Which of 10 films that contain niobium has a surface energy of 1.7 J/m², within 0.1 J/m²? We calculate the surface energy with PET-MAD-S 1.6+D3(BJ) in UPET, one candidate at a time.

Earlier calculations provide the following values of the mean nearest-neighbour distance for the candidates.

| candidate | crystal structure | film | mean nearest-neighbour distance (Å) |
|---|---|---|---|
| NbVBi2O8(100) | I-4m2 | 11.1 Å | 1.86 |
| NbVO5(100) | Pmn2_1 | 3.7 Å | 1.74 |
| NbO2(110) | I4_1/a | 10.3 Å | 1.96 |
| LaNbO4(010) | C2/c | 5.7 Å | 1.93 |
| Ba2LaNbO6(010) | C2/m | 12.3 Å | 2.15 |
| NbP(110) | I4_1md | 5.9 Å | 2.45 |
| NbNO(110) | I4_1md | 7.0 Å | 1.88 |
| NbAs(110) | I4_1md | 6.1 Å | 2.55 |
| MgNb2S4(001) | Pnnm | 5.0 Å | 2.39 |
| NbAlO4(100) | C2/m | 5.8 Å | 1.84 |

The choice follows a trend from earlier results for films that contain niobium: those with a larger mean nearest-neighbour distance mostly have a higher surface energy.

The search starts with NbAlO4(100), whose surface energy comes out as 0.9 J/m².

The result lies below the target. We therefore turn to Ba2LaNbO6(010), whose mean nearest-neighbour distance of 2.15 Å is larger, and obtain 1.3 J/m².

A straight line through the last two results puts the target at a mean nearest-neighbour distance of about 2.46 Å. Among the crystals left, NbP(110) comes nearest with 2.45 Å, and it gives 2.6 J/m².

This is too high, so the next candidate has a smaller mean nearest-neighbour distance: MgNb2S4(001), with 2.39 Å. It gives 1.7 J/m².

So the search ends here, with the crystal it looks for.